Of 12 crystals that contain zinc, I want the one whose density is 5.79 g/cm³, within 0.08 g/cm³. Calculations with optPBE-vdW in VASP are done for one candidate at a time. Here is the mean atomic mass of each candidate, known beforehand.

```
candidate     structure  mean atomic mass (u)
ZnInBiTe            R3m                 129.2
ZnS                 R3m                  48.7
ZnCd2Se3     I2_12_12_1                  87.9
Zn3Pt             P-6m2                  97.8
ZnCuAgSiSe4         I-4                  72.6
Mg2ZnCdO4          P3m1                  36.3
ZnS            wurtzite                  48.7
ZnAlSbSe            R3m                  73.3
CsZn4AsN2        P4/mmm                  62.2
Zn2GaAgSe4        I-42m                  78.0
ZnSe             P6_222                  72.2
ZnSnAs2           I-42d                  83.5
```

The choice is guided by earlier results for crystals that contain zinc. In these, crystals with a higher mean atomic mass mostly also have a higher density.

First candidate: CsZn4AsN2, with a density of 5.64 g/cm³.

Below target. The next choice is ZnSe, with a higher mean atomic mass of 72.2 u, giving 5.52 g/cm³.

Against the tendency, ZnSe moved the value away from the target. Mean atomic mass is clearly not all that counts. I continue. Since the value is too low, a higher mean atomic mass is needed. ZnAlSbSe has 73.3 u and gives 4.44 g/cm³.

ZnAlSbSe does not follow the rule of thumb: its result moved away from the target. So mean atomic mass is not the whole story. The search goes on. Since the value is too low, a higher mean atomic mass is needed. ZnCd2Se3 has 87.9 u and gives 5.83 g/cm³.

With this, the crystal that meets the target of 5.79 g/cm³ is found, and the search ends.